For Zr4AlN3 (P6_3/mmc), the volume per atom is to be brought to 13.61 Å³, within 0.03 Å³, by varying the pressure. Calculations with PBEsol in VASP supply the values. Runs can be performed at 0, 2.5, 5, 7.5 and 10 GPa and at no other settings.

The first run, at 0 GPa, gives 13.93 Å³. The value so far is too high. Since pressure lowers the volume per atom, the next setting is 5 GPa. It gives 13.59 Å³. This meets the tolerance. The search is complete.